### Screening films with (010) faces for density of states near the Fermi level

The search looks among 10 films with (010) faces for one with a density of states near the Fermi level of 0.17 states/eV per atom, within 0.02 states/eV per atom. Candidates are calculated one by one with PBEsol in VASP 6.6.1. For each candidate, the mean nearest-neighbour distance is known from earlier calculations:

\begin{tabular}{lrrr}
\hline
candidate & crystal structure & film & mean nearest-neighbour distance (Å) \\
\hline
InAgBi(010) & Imm2 & 4.2 Å & 2.94 \\
AgAuPt2(010) & C2/m & 5.6 Å & 2.70 \\
HfTi3N2(010) & Amm2 & 7.0 Å & 2.05 \\
HfNi(010) & Cmcm & 9.7 Å & 2.60 \\
CsRb3K2(010) & – & 13 Å, K at the surface & 4.83 \\
TaCrO4(010) & Cmmm & 9.8 Å & 1.94 \\
Ni2SiGe(010) & Pmc2\_1 & 16.9 Å & 2.28 \\
RuWO4(010) & Cmmm & 6.8 Å & 1.94 \\
Ti5Al2Ge8(010) & – & 11 Å, Al at the surface & 2.59 \\
TiAl4W(010) & Amm2 & 3.8 Å & 2.65 \\
\hline
\end{tabular}

Earlier results for films with (010) faces show that those with a larger mean nearest-neighbour distance mostly have a higher density of states near the Fermi level. This trend guided the choice of candidates.

1. The search starts with HfTi3N2(010), which gives 0.84 states/eV per atom.
2. The result exceeds the target. TaCrO4(010), whose mean nearest-neighbour distance is smaller at 1.94 Å, follows and gives 0.17 states/eV per atom.

The crystal matches the target of 0.17 states/eV per atom. The search ends after two runs.